Selecting from crystals of space group I4/mmm that contain tin by elastic constant C33

This record asks which of 10 crystals of space group I4/mmm that contain tin has an elastic constant C33 of 182 GPa, to within 3 GPa. The elastic constant C33 is calculated for one candidate at a time with PET-OMAD-S in UPET 0.3.1.

The candidates and their mean nearest-neighbour distances, as obtained in earlier calculations, are as follows:

```json
[
  {"candidate": "Sn5Te4Se", "mean nearest-neighbour distance (Å)": 3.07},
  {"candidate": "In2CuSn2", "mean nearest-neighbour distance (Å)": 2.99},
  {"candidate": "NiCuSn", "mean nearest-neighbour distance (Å)": 2.53},
  {"candidate": "SnPb2SeS2", "mean nearest-neighbour distance (Å)": 2.92},
  {"candidate": "Cd2SnSe3", "mean nearest-neighbour distance (Å)": 2.81},
  {"candidate": "SnPb4Te5", "mean nearest-neighbour distance (Å)": 3.19},
  {"candidate": "In2AuSn2", "mean nearest-neighbour distance (Å)": 3.11},
  {"candidate": "Rb2Mg5Sn3", "mean nearest-neighbour distance (Å)": 3.10},
  {"candidate": "SnPb4Se5", "mean nearest-neighbour distance (Å)": 3.02},
  {"candidate": "AgAuSn", "mean nearest-neighbour distance (Å)": 2.78}
]
```

For crystals of space group I4/mmm that contain tin, earlier results link a larger mean nearest-neighbour distance to a lower elastic constant C33 in most cases, so candidates were chosen with this in mind. Cd2SnSe3 is calculated first and gives 125 GPa. As the result falls short of the target, the next candidate has a smaller mean nearest-neighbour distance. NiCuSn (2.53 Å) yields 181 GPa. This crystal meets the target within the tolerance, and the search finished after two runs.